The question here is at which biaxial strain in the (100) plane the volume per atom of ZrTi3O8 (Cm) reaches 12.96 Å³, within 0.02 Å³. I answered it with PBE calculations in the unnamed code. I could run the calculations only at the following settings: 0, +0.8, +1.6 and +2.4 %.

The starting point was 0 %, where the value came out as 12.90 Å³. It is known that stretching a crystal usually gives it more volume. Because the current value was too low, this pointed to +1.6 % as the next setting, and the run there gave 13.11 Å³.

From a straight line through the previous two runs, I estimated about +0.46 %. The nearest setting available was +0.8 %, where the value came out as 13.00 Å³. This search found no suitable setting. For the neighbouring settings 0 % and +0.8 %, the results lie on either side of 12.96 Å³, each outside the tolerance. I take +0.8 %, at 13.00 Å³, as the closest, and linear interpolation suggests about +0.48 %.